This search asks which biaxial strain in the (001) plane gives SrClF (P4/nmm) a birefringence of -0.0214, with a tolerance of 0.0005. The answer comes from a series of calculations with PBEsol in Quantum ESPRESSO. Only -2.4, -1.2, 0, +1.2 and +2.4 % are available as settings for the runs, and any answer must be chosen from among them.

Our first calculation, at 0 %, yields -0.0191. So far the result is too high. With only one point we do not know which way the setting should move, so a second run at +1.2 % follows, giving -0.0165. The last two runs define a straight line that crosses the target at around −1.1 %. At −1.2 %, the closest setting to that, the result is -0.0214. That result is close enough to the target, -0.0214, and the search ends after three runs.